Among 12 crystals that contain silicon, I want one whose minimum direct gap is 1.31 eV, within 0.20 eV. I run revTPSS in VASP, one candidate after another. Structural relaxation was done separately, with PBEsol. Known mean atomic mass for all candidates:

```
candidate,mean atomic mass (u)
TiSiO4 (Ima2),23
Si2SnO6 (C2),30
SiO2 (P3_221),20
SiSn (wurtzite),73
SiGeO4 (C222_1),27
HfSi4C5 (P3m1),35
SiO2 (I4_1/amd),20
SiO2 (P2_1),20
HfSi2SnO8 (P3m1),40
LaAlSi2O7 (C2),30
HfSiC2 (P3m1),58
ZrSiO4 (Ima2),31
```

Among crystals that contain silicon, a higher mean atomic mass has mostly gone with a smaller minimum direct gap in earlier results. This guides my choice. I begin with HfSiC2 and get a minimum direct gap of 0.74 eV. Below target. The next choice is HfSi4C5, with a lower mean atomic mass of 35 u, giving 1.36 eV. So this is the one, and I stop here.